The aim was to identify which of 10 crystals that contain tantalum had a mean nearest-neighbour distance of 2.652 Å within 0.040 Å. Candidates were calculated one after the other with PBEsol in GPAW 26.7.0.

For all candidates, the mean atomic mass was available beforehand and is listed below.

| candidate | mean atomic mass (u) |
|---|---|
| MgHfTa2O8 (P2) | 58 |
| ZrTaW (Imma) | 152 |
| TaSi5SnC5 (P3m1) | 42 |
| ScTaGe2S6 (Fm-3m) | 56 |
| TaSi3SnC3 (P3m1) | 52 |
| TiTaGe2 (Immm) | 94 |
| TaCoRu2 (P4/mmm) | 111 |
| Li3TaTe4 (Pm-3m) | 89 |
| ScTaIn2As2 (F222) | 101 |
| Ta3NbC4 (I4/mmm) | 85 |

Previous results on crystals that contain tantalum showed the mean atomic mass and the mean nearest-neighbour distance mostly rising together, those with a higher mean atomic mass having a larger mean nearest-neighbour distance. This guided the search. We began with TiTaGe2, which gave 2.598 Å. As the result was too low, TaCoRu2 followed, with a higher mean atomic mass of 111 u. It gave 2.669 Å. This crystal was therefore identified as the one sought, and the search ended after two runs.